We search 12 films with (11-20) faces for a surface energy of 2.0 J/m², allowing 0.1 J/m². The candidates are calculated one after another with PET-MAD-S 1.6, using UPET. The mean nearest-neighbour distance of the candidates, from earlier calculations, is as follows.

<table>
<tr><th>candidate</th><th>crystal structure</th><th>film</th><th>mean nearest-neighbour distance (Å)</th></tr>
<tr><td>InBSb2(11-20)</td><td>P3m1</td><td>6.1 Å</td><td>2.29</td></tr>
<tr><td>Al3CuPt(11-20)</td><td>P3m1</td><td>8.5 Å</td><td>2.48</td></tr>
<tr><td>CoPdO2(11-20)</td><td>R-3m</td><td>8.4 Å</td><td>1.89</td></tr>
<tr><td>Mg2AsCl(11-20)</td><td>R3m</td><td>4.4 Å</td><td>2.44</td></tr>
<tr><td>SrCuAs(11-20)</td><td>P6_3/mmc</td><td>4.2 Å</td><td>2.53</td></tr>
<tr><td>NbWCN(11-20)</td><td>P3m1</td><td>7.4 Å</td><td>2.11</td></tr>
<tr><td>AlAs(11-20)</td><td>wurtzite</td><td>4.0 Å</td><td>2.39</td></tr>
<tr><td>CaAlSi(11-20)</td><td>P-6m2</td><td>8.4 Å</td><td>2.69</td></tr>
<tr><td>SnPb4Se5(11-20)</td><td>R-3m</td><td>6.6 Å</td><td>2.79</td></tr>
<tr><td>HfNb2VC4(11-20)</td><td>R3m</td><td>7.9 Å</td><td>2.11</td></tr>
<tr><td>HfTiCN(11-20)</td><td>R3m</td><td>7.9 Å</td><td>2.09</td></tr>
<tr><td>YAl2InN4(11-20)</td><td>R3m</td><td>7.8 Å</td><td>2.04</td></tr>
</table>

Earlier results for films with (11-20) faces show that those with a larger mean nearest-neighbour distance mostly have a lower surface energy. This guides the choice.

First, CaAlSi(11-20) is calculated. The result is 1.1 J/m². Since the value is too low, we choose Al3CuPt(11-20), whose mean nearest-neighbour distance is smaller, at 2.48 Å. Its result is 1.4 J/m². A linear estimate based on the last two results points to a mean nearest-neighbour distance of about 2.06 Å. We take YAl2InN4(11-20), whose mean nearest-neighbour distance of 2.04 Å is closest among those left, and get 1.8 J/m². The result is below the target. We therefore turn to a crystal with a smaller mean nearest-neighbour distance, namely CoPdO2(11-20) (1.89 Å), and obtain 2.0 J/m². The search is therefore complete after four runs, and this crystal is the answer.